PET-MAD-S 1.6 calculations in UPET 0.3.1, one candidate at a time, are used to find which of 9 crystals of four elements has a maximum zone-centre phonon frequency without LO shift of 396.97 cm⁻¹ to within 30.00 cm⁻¹.

The candidates and their mean nearest-neighbour distances, as found in earlier calculations, are as follows.

```
candidate	structure	mean nearest-neighbour distance (Å)
HfMoH2O6	R-3	1.56
Sc2Ga2InN5	R-3m	2.19
Al2In2SbAs3	Pm	2.54
BaSrLi2H6	P4/mmm	2.09
Ga8Sb2As3P3	Pm	2.42
Mg2Cd3Te3Se2	Cm	2.68
Ag2AuAsCl6	Fm-3m	2.68
TaW2SiGe5	Cm	2.68
MgCdPF	P-6m2	2.39
```

Earlier results for crystals of four elements show that those with a larger mean nearest-neighbour distance mostly have a lower maximum zone-centre phonon frequency without LO shift. This guides the choice of the next candidate.

Sc2Ga2InN5 is calculated first and gives 688.24 cm⁻¹. To bring the value down, Ga8Sb2As3P3 is chosen for its larger mean nearest-neighbour distance (2.42 Å). Result: 360.45 cm⁻¹. Linear estimate: target near mean nearest-neighbour distance 2.39 Å. MgCdPF, at 2.39 Å, is closest among those left and gives 460.39 cm⁻¹. After three runs, no crystal was found. The search rule and the results point to a mean nearest-neighbour distance from 2.39 Å to 2.42 Å. No remaining candidate lies in that window. Closest so far: Ga8Sb2As3P3, with 360.45 cm⁻¹.